Search among single layers for a given electron affinity

Which of 16 single layers has an electron affinity of 4.02 eV, within 0.10 eV? We calculate the electron affinity for one candidate at a time with HSE06@PBE in GPAW 26.7.0. Before these calculations, all structures had been relaxed with PBE+D3(BJ). The following table gives the known band gap of the candidates. All values are from earlier calculations.

| candidate | band gap (eV) |
|---|---|
| WMoO4 | 1.9 |
| HfO2 | 6.7 |
| CaCdH4O4 | 4.4 |
| ZrSeS | 1.5 |
| Cd3HgBr3Cl5 | 3.9 |
| GeSnS4 | 1.7 |
| Bi2BrClO2 | 3.5 |
| YIO | 4.7 |
| Hg2GeO4 | 4.1 |
| SiGe2P3 | 2.5 |
| AgSO3F | 4.1 |
| HfPt2Se6 | 1.2 |
| HfS3 | 2.0 |
| InBrO | 3.5 |
| SnO | 3.4 |
| HfS2 | 2.1 |

For single layers, earlier results link the two properties. Those with a larger band gap mostly have a smaller electron affinity. The next candidate is chosen on this basis. First candidate: HfS2. Result: 4.76 eV. Too high. We pick a candidate with a larger band gap, Bi2BrClO2 (3.5 eV). The result is 4.46 eV. This is too high. So a crystal with a larger band gap is next: Hg2GeO4, with 4.1 eV. It gives 4.07 eV. This crystal is the match. The search took three runs.